The search covers 12 crystals of space group I-4m2 that contain oxygen. Target: a transverse speed of sound of 3.21 km/s, within 0.08 km/s. Each candidate is calculated in turn, with MACE-MPA-0 in MACE.

Each candidate has a volume per atom from earlier calculations. These are listed below.

| candidate | volume per atom (Å³) |
|---|---|
| Sr2CrMoO8 | 16.9 |
| Na2LaNdO4 | 16.2 |
| LaNbSi2O8 | 12.3 |
| ScTaSi2O8 | 10.8 |
| YNbSi2O8 | 11.5 |
| NbGaO4 | 12.7 |
| LaTaGe2O8 | 13.0 |
| LaScAs2O8 | 13.8 |
| SnSbO4 | 14.9 |
| LuTaO4 | 14.5 |
| ScNbSi2O8 | 10.8 |
| ThHfSi2O8 | 12.4 |

The choice is guided by earlier results for crystals of space group I-4m2 that contain oxygen. There, a larger volume per atom usually means a lower transverse speed of sound.

1. The opening candidate, Na2LaNdO4, yields 2.89 km/s.
2. The result is too low. Next is SnSbO4, with a smaller volume per atom (14.9 Å³). It gives 2.28 km/s.
3. The result for SnSbO4 moved away from the target. This goes against the rule of thumb. The volume per atom alone does not decide the outcome. We are below the target. Next is ThHfSi2O8, with a smaller volume per atom of 12.4 Å³. Its result is 3.19 km/s.

The result matches 3.21 km/s. This crystal is the answer.